# Tuning the in-plane stress of Sc5GaN6 (P4/mmm) by biaxial strain in the (001) plane

The question here is at which biaxial strain in the (001) plane the in-plane stress of Sc5GaN6 (P4/mmm) comes within 0.8 GPa of 4.2 GPa. I answered it with MACE-MPA-0+D3(BJ) calculations in MACE. Only the settings -2, -1, +1 and +2 % are open to calculation here.

The first run, at -1 %, gives -4.5 GPa. So far the value is too low. Since more stretching needs more tensile stress, I moved to +1 %, which gives 3.9 GPa. With this result the search is finished, after two runs in total.